### Strain along [111] under uniaxial stress needed for a target volume per atom in GeSn (zinc blende)

At which strain along [111] under uniaxial stress does GeSn (zinc blende) have a volume per atom of 29.789 Å³, within 0.020 Å³? To be answered by PBE calculations in GPAW 26.7.0. Runs are available only at -1, -0.5, 0, +0.5 and +1 %.

At 0 %: 29.872 Å³. −1 % was chosen next because stretching a crystal usually gives it more volume and the value so far is too high. It gives 29.705 Å³. From a linear fit to the last two runs, target near −0.50 %. Closest setting −0.5 % gives 29.788 Å³. That meets the tolerance. No further runs needed.